**Adjustment of biaxial strain in the (001) plane to meet a density specification for BaSrRu2O6 (Imm2)**

This memo reports a search for the biaxial strain in the (001) plane at which BaSrRu2O6 (Imm2) has a density of 6.69 g/cm³, to within 0.01 g/cm³. All runs use PBE in VASP. Runs are available only at -0.5, 0, +0.5 and +1 %.

First, at 0 %: 6.73 g/cm³. Current result: too high. It is known that stretching a crystal usually lowers its density. That points to +0.5 %, which gives 6.69 g/cm³. This lies within tolerance of the target of 6.69 g/cm³, and the search ends after two runs.